Using VASP and r2SCAN, a series of runs was performed on MgZrO3 (Cm) to locate the biaxial strain in the (001) plane at which its mean nearest-neighbour distance equals 2.0075 Å within 0.0006 Å. Results can be obtained at -3.6, -2.4, -1.2 and 0 %, but not at intermediate or further settings.

At 0 %, the initial calculation yields 2.0175 Å.

The result up to this point is too high. Given that stretching a crystal usually moves its atoms apart, the setting -2.4 % is taken next, and it gives 2.0096 Å.

A linear estimate from the last two results places the target near -3.0 %, so the next run is made at -3.6 %, yielding 2.0064 Å.

The target of 2.0075 Å lies between the results for -3.6 % and -2.4 %, which are neighbouring settings, but neither result falls within the tolerance. The closer of the two is -3.6 %, with 2.0064 Å. Linear interpolation between the two results places the target at about -3.2 %.

The complete set of runs, in the order in which they were made, is given in the following table.

| strain (%) | mean nearest-neighbour distance (Å) |
|---|---|
| 0 | 2.0175 |
| -2.4 | 2.0096 |
| -3.6 | 2.0064 |